Finding the biaxial strain in the (100) plane that gives SrSnO3 (Imma) a chosen volume per atom

At what biaxial strain in the (100) plane does the volume per atom of SrSnO3 (Imma) reach 13.53 Å³, within 0.04 Å³? Calculations with r2SCAN in VASP 6.6.1 answer this. The available settings are -2, -1, 0, +1 and +2 %. No others can be computed.

The first setting tried is 0 %. It yields 13.33 Å³. Current value: too low. Because stretching a crystal usually gives it more volume, we move to +1 %. Result: 13.52 Å³. This is within the tolerance. The search ends.